The minimum direct gap of AlAs (zinc blende) should come to 1.618 eV, within 0.009 eV. The thickness of a film with (110) faces that achieves this is sought with PBE+D4 in VASP. Geometries were taken from PBE relaxations done before these calculations. The available settings are 4.1, 8.1, 12.2 and 16.2 Å, and nothing in between can be run.

At 4.1 Å, the first result is 2.114 eV. Already at an end of the range, the first run gave a value that is too high. That leaves settings on one side only. Next is 12.2 Å, which gives 1.620 eV. Here the search ends, since the result is within the tolerance.